Using LDA in Quantum ESPRESSO, we search for the strain along [1-100] under uniaxial stress at which the volume per atom of NiCu (R-3m) comes to 10.333 Å³, allowing a deviation of 0.004 Å³. The calculations cover only the settings -2.4, -1.6, -0.8 and 0 %.

The first run, at 0 %, gives 10.366 Å³. So far the value is too high. Given that stretching a crystal usually gives it more volume, the search turns to −0.8 %, where the calculation yields 10.332 Å³. This lies within the tolerance, and the search ends after two runs.